# Search over biaxial strain in the (001) plane for the wanted Fermi velocity of W (bcc)

This part of the work searches over biaxial strain in the (001) plane for W (bcc) until its Fermi velocity matches 8.52 ×10⁵ m/s to within 0.04 ×10⁵ m/s, using PBEsol calculations in the unnamed plane-wave code. Only -3, -1.5, 0, +1.5 and +3 % are open to us as settings for the runs.

First up is the run at 0 %, which gives 8.25 ×10⁵ m/s. Since the value is too low and one run can't show the direction, we checked +3 % as well, which gives 7.78 ×10⁵ m/s. From the last two points, a straight line hits the target at roughly -1.7 %. The closest setting on offer is -1.5 %, with a result of 8.43 ×10⁵ m/s. The value moved toward the target but fell short, so the next run is further along, at -3 %, giving 8.54 ×10⁵ m/s. This is close enough to the target of 8.52 ×10⁵ m/s, and we stop after four runs. If we interpolate between the runs, a value of exactly 8.52 ×10⁵ m/s corresponds to about -2.73 %.